We look for a crystal with a Debye temperature of 215.79 K, within 6.00 K, among 12 crystals that contain cobalt, calculating one candidate after another with PET-OMat-S in UPET. The volume per atom of every candidate is known from earlier calculations and is listed here.

\begin{tabular}{lrr}
\hline
candidate & structure & volume per atom (Å³) \\
\hline
FeCo2Pd2 & C2/m & 13.048 \\
Al2CoCu & R3m & 13.347 \\
CoCu2AuSn4 & P3m1 & 19.651 \\
Fe4CoNi5 & P4/mmm & 11.120 \\
NbCo2 & cubic Laves & 12.646 \\
Co3PtGe4 & Pm & 14.194 \\
Ti3CoNi4Si4 & Pm & 12.666 \\
FeCo3Ni4B4 & Amm2 & 8.697 \\
TaCoCuIr & Pmmm & 13.604 \\
MnCo2Ge & Heusler & 11.793 \\
NbCo4W & P-6m2 & 12.361 \\
Co3Ni3Sn2 & Pmm2 & 12.961 \\
\hline
\end{tabular}

For crystals that contain cobalt, past results indicate that the volume per atom and the Debye temperature tend to move in opposite directions. A larger volume per atom therefore points to a lower Debye temperature, which informs the next choice.

First up is Co3Ni3Sn2: its Debye temperature comes out at 335.76 K. That is too high, so the next candidate should have a larger volume per atom: Co3PtGe4, with 14.194 Å³. It gives 353.85 K. The result for Co3PtGe4 moved away from the target, against the rule of thumb, so the volume per atom is not all that counts. The search goes on. Since the value is above the target, a crystal with a larger volume per atom comes next. CoCu2AuSn4, whose volume per atom is 19.651 Å³, yields 218.19 K. With that result, the search has found its crystal, after three runs.